Consider SiGe (wurtzite). Calculations with PET-OMAD-S in UPET 0.3.1 are used to find the biaxial strain in the (0001) plane at which its mean nearest-neighbour distance equals 2.4198 Å, to within 0.0020 Å. The setting cannot be varied freely here, because results can be obtained at 0, +1.5, +3 and +4.5 % and at no other values.

Starting at 0 %, we find 2.3925 Å. At this stage the value is too low. It is known that stretching a crystal usually moves its atoms apart, and so the setting +1.5 % should bring the value closer to the target. The run gives 2.4141 Å. Since the last step helped but fell short, we go on to +3 %, which gives 2.4186 Å. So +3 % is the answer, with a value of 2.4186 Å, reached after three runs.

For reference, every run from this exercise is collected in the following table in the order it was carried out.

```json
[
  {"strain (%)": 0, "mean nearest-neighbour distance (Å)": 2.3925},
  {"strain (%)": 1.5, "mean nearest-neighbour distance (Å)": 2.4141},
  {"strain (%)": 3, "mean nearest-neighbour distance (Å)": 2.4186}
]
```